Target: a band gap of 2.181 eV for Cs2ZrI3Br3 (R3m), within 0.006 eV. Variable: biaxial strain in the (0001) plane. Method: TPSS in Quantum ESPRESSO. The atomic positions and cells were relaxed with r2SCAN before this step. Only the following settings are available: 0, +1, +2 and +3 %.

Start at 0 %. Result: 2.135 eV.

A value that is too low at an end setting leaves one direction open. The search takes that direction. +1 % gives 2.179 eV.

The value 2.179 eV at +1 % is within tolerance. The search ends after two runs.